Among 13 crystals that contain tungsten, we seek one with a density of states near the Fermi level of 0.59 states/eV per atom ± 0.02 states/eV per atom, computing candidates in turn with vdW-DF-cx using SIESTA 5.4.2.

From earlier calculations, the candidates have the following mean nearest-neighbour distances:

\begin{tabular}{lrr}
\hline
candidate & structure & mean nearest-neighbour distance (Å) \\
\hline
WMoO5 & I4mm & 1.8675 \\
WMoP2Br2 & P-6m2 & 2.5526 \\
VWS4 & Cm & 2.3671 \\
NbWSe2S2 & P-6m2 & 2.5172 \\
WN & NiAs type & 2.1849 \\
TiWSi4 & Amm2 & 2.5718 \\
NbW & Cmmm & 2.7790 \\
PtWSe4 & P2/m & 2.5487 \\
WSnSe4 & P2/m & 2.5869 \\
PdWSe4 & P2/m & 2.5376 \\
WSnTe4 & P-6m2 & 2.9465 \\
NbW & R-3m & 2.7973 \\
WO2 & rutile & 1.9703 \\
\hline
\end{tabular}

Earlier results for crystals that contain tungsten show that a larger mean nearest-neighbour distance mostly goes with a higher density of states near the Fermi level, which guides the choice.

For TiWSi4, the first candidate, the density of states near the Fermi level is 0.55 states/eV per atom. Too low. A larger mean nearest-neighbour distance is needed, so WSnSe4 (mean nearest-neighbour distance 2.5869 Å) is calculated, giving 0.37 states/eV per atom. Contrary to the rule of thumb, WSnSe4 moved the result away from the target. The mean nearest-neighbour distance alone does not decide, and the search goes on. Since the value lies below the target, we turn to NbW (R-3m), whose mean nearest-neighbour distance is larger at 2.7973 Å. It gives 1.17 states/eV per atom. The value is too high. NbW (Cmmm), with a smaller mean nearest-neighbour distance (2.7790 Å), gives 0.60 states/eV per atom. This crystal meets the target of 0.59 states/eV per atom, ending the search after four runs.